To identify which of 12 crystals of three elements had an effective hole mass of 3.0 mₑ within 0.1 mₑ, the candidates were calculated individually with MS2 in VASP. The calculations used structures that had previously been relaxed with PBEsol.

The following table records the band gap of the candidates, taken from calculations made earlier.

```
candidate  structure  band gap (eV)
TiSiC2          P3m1          1.289
Al4SbAs3       I-42m          1.508
MgGeP2        Pna2_1          1.825
Pb2SeS         Fd-3m          0.341
CaCO3           R-3c          5.621
YTlBr4          Cmmm          3.139
NaTlO2          R-3m          0.766
Zr3GeO8         C2/m          2.585
ScTaO4         P-4m2          2.715
SrSnF4          R-3m          3.507
La2Ti2O7       Fd-3m          3.335
Lu2Ti2O7       Fd-3m          2.966
```

Earlier results for crystals of three elements showed that those with a larger band gap mostly had a larger effective hole mass, and this guided the choice of candidates.

Starting with Zr3GeO8, the calculation gave 2.0 mₑ. To raise the result, a candidate with a larger band gap was selected, namely SrSnF4 (3.507 eV). It gave 3.0 mₑ. The crystal was therefore the one sought, and the search concluded.